**Which of the crystals that contain strontium has the target transverse speed of sound?**

Which of 10 crystals that contain strontium has a transverse speed of sound of 3.0 km/s, within 0.1 km/s? We calculate the transverse speed of sound one candidate at a time with MACE-MPA-0 in MACE 0.3.16. The following table gives the known mean atomic mass of each candidate.

```json
[
  {"candidate": "BaSrZrRuO6", "structure": "Pmmm", "mean atomic mass (u)": 51.32},
  {"candidate": "SrLiSn", "structure": "P6_3/mmc", "mean atomic mass (u)": 71.09},
  {"candidate": "SrCaRu2O6", "structure": "Amm2", "mean atomic mass (u)": 42.58},
  {"candidate": "Ba3SrI4O2", "structure": "Cm", "mean atomic mass (u)": 103.92},
  {"candidate": "BaSr2Ti2SnO9", "structure": "P3m1", "mean atomic mass (u)": 44.73},
  {"candidate": "Ba2SrRu3O9", "structure": "P4/mmm", "mean atomic mass (u)": 53.97},
  {"candidate": "BaSr2Hf3O9", "structure": "P4/mmm", "mean atomic mass (u)": 66.14},
  {"candidate": "SrRu2PbO6", "structure": "Fm-3m", "mean atomic mass (u)": 59.30},
  {"candidate": "Sr2RuPbO6", "structure": "P4/mmm", "mean atomic mass (u)": 57.95},
  {"candidate": "Sr2TiIrS6", "structure": "I4/m", "mean atomic mass (u)": 60.77}
]
```

Among crystals that contain strontium, a higher mean atomic mass has mostly gone with a lower transverse speed of sound in earlier results. We use that to guide the choice.

We start with Sr2TiIrS6, which gives a transverse speed of sound of 2.5 km/s. Below the target. BaSrZrRuO6 has a lower mean atomic mass, 51.32 u, and gives 3.3 km/s. Drawing a straight line through the last two points, the target should sit at a mean atomic mass near 54.86 u. The closest remaining candidate is Ba2SrRu3O9 at 53.97 u, which gives 3.0 km/s. That matches the target of 3.0 km/s, and the search ends after three runs.